Which of the crystals that contain potassium has the band gap we want

To find, among 9 crystals that contain potassium, the one with a band gap of 4.087 eV, within 0.100 eV, I calculated the candidates one by one using GLLB-SC in GPAW 26.7.0. The crystal structures themselves had been relaxed beforehand with r2SCAN.

Below is a table of the candidates with their mean atomic mass, known in advance.

| candidate | structure | mean atomic mass (u) |
|---|---|---|
| KNa2CuO2 | I4mm | 30.1 |
| CsKMgSe2 | P-4m2 | 70.9 |
| KSrCO3F | P-6m2 | 29.4 |
| K2Hg3Ge2S8 | C2 | 72.1 |
| K2TeBr6 | Fm-3m | 76.1 |
| KAs4ClO6 | P6/mmm | 39.2 |
| Cs2KAsI6 | Fm-3m | 114.1 |
| KCdF3 | cubic perovskite | 41.7 |
| K3Bi | Fm-3m | 81.6 |

Earlier results for crystals that contain potassium show that those with a higher mean atomic mass mostly have a smaller band gap, and I used this to guide the choice. My first choice was KAs4ClO6, and its band gap turned out to be 5.729 eV. To bring the value down, the next candidate needed a higher mean atomic mass, so I took K2Hg3Ge2S8 (72.1 u), which gave 2.709 eV. This was too low, which called for a lower mean atomic mass. I chose KCdF3 at 41.7 u, and the result was 6.212 eV. This was too high, which called for a higher mean atomic mass. I chose CsKMgSe2 at 70.9 u, and the result was 3.998 eV. This is therefore the crystal the search was meant to find, reached after four runs.